# Finding the biaxial strain in the (001) plane that gives Ni3Ag2Sn2 (C2/m) a target density

Runs with MACE-MPA-0 in MACE are used to find the biaxial strain in the (001) plane at which the density of Ni3Ag2Sn2 (C2/m) equals 8.66 g/cm³ within 0.01 g/cm³. Calculations are available only at the following settings: -3.6, -2.4, -1.2 and 0 %.

We start at −1.2 % and obtain 8.52 g/cm³.

The value so far is too low. Since stretching a crystal usually lowers its density, the next run moves to −3.6 %, which gives 8.66 g/cm³. This lies within the tolerance of the target, so the search ends after two runs.